The task is to find the biaxial strain in the (11-20) plane at which NbMoN2 (P-3m1) has a volume per atom of 10.64 Å³, within 0.03 Å³. Calculations with PBE, run in CP2K, provide the answer. The available runs cover 0, +1, +2 and +3 % and nothing in between.

At 0 %, the first calculation yields 10.59 Å³.

It is known that stretching a crystal usually gives it more volume. With the current value too low, the search moves to +2 % and obtains 10.85 Å³.

Between 0 % and +2 % the value should pass the target, so +1 % is the next choice. The result is 10.72 Å³.

No setting reaches the target of 10.64 Å³. It lies between the results for the neighbouring settings 0 % and +1 %, but neither is within the tolerance. The closer of the two is 0 %, with 10.59 Å³, and a straight line between the two results meets the target at about +0.4 %.